### A target formation energy among crystals of space group Cmcm that contain chlorine

Aim: among 8 crystals of space group Cmcm that contain chlorine, find one with a formation energy of -0.596 eV/atom, within 0.010 eV/atom. Candidates are calculated one by one with rev-vdW-DF2 in VASP 6.6.1. The mean atomic mass of each candidate is already known:

| candidate | mean atomic mass (u) |
|---|---|
| AgBiCl2O | 80.7 |
| CuBiSCl2 | 75.1 |
| CuBiCl2O | 71.9 |
| CuBiTeCl2 | 94.2 |
| AgBiSCl2 | 84.0 |
| CoBr2Cl | 63.5 |
| AgBiSeCl2 | 93.3 |
| CuBiSeCl2 | 84.5 |

Since a higher mean atomic mass has mostly meant a higher formation energy for crystals of space group Cmcm that contain chlorine in earlier results, the next candidate is picked by its mean atomic mass.

The search starts with AgBiCl2O, which gives -0.924 eV/atom.

Since the result falls short of the target, the next candidate is chosen with a higher mean atomic mass. This is AgBiSeCl2, with a mean atomic mass of 93.3 u, and its calculation yields -0.683 eV/atom.

A straight line through the two latest results reaches the target at a mean atomic mass of about 97.8 u. Next is CuBiTeCl2, the closest left at 94.2 u, giving -0.566 eV/atom.

Search closed without a match. The results so far and the search rule place the wanted crystal at a mean atomic mass between 93.3 u and 94.2 u, but none of the untried candidates falls in that range. The closest result was that of CuBiTeCl2, at -0.566 eV/atom.